Which biaxial strain in the (001) plane gives Ba2CuO3 (Immm) a volume per atom of 17.03 Å³, within 0.02 Å³? Runs with r2SCAN in VASP settle it. The available settings are -2.4, -1.6, -0.8 and 0 %, and no others can be run.

At −1.6 % the result is 16.69 Å³. 0 % comes next, because stretching a crystal usually gives it more volume and the value so far is too low. It gives 17.02 Å³. That result is close enough to 17.03 Å³. The search stops after two runs.